# Finding the pressure for a target volume per atom in Mo (bcc)

This run series determines the pressure at which the volume per atom of Mo (bcc) reaches 15.16 Å³, within 0.02 Å³. Each run is an LDA calculation in the unnamed code. The available settings are limited to -2, -1, 0, 2.1, 4.5 and 9 GPa.

A first calculation is made at -1 GPa. It returns 15.11 Å³. The value so far is too low. Since pressure lowers the volume per atom, the next setting is taken from the side this points to. That setting is -2 GPa. It gives 15.17 Å³.

The result is close enough to the target. The search finishes after two runs. The exact target of 15.16 Å³ corresponds to about -1.83 GPa, interpolated from the runs.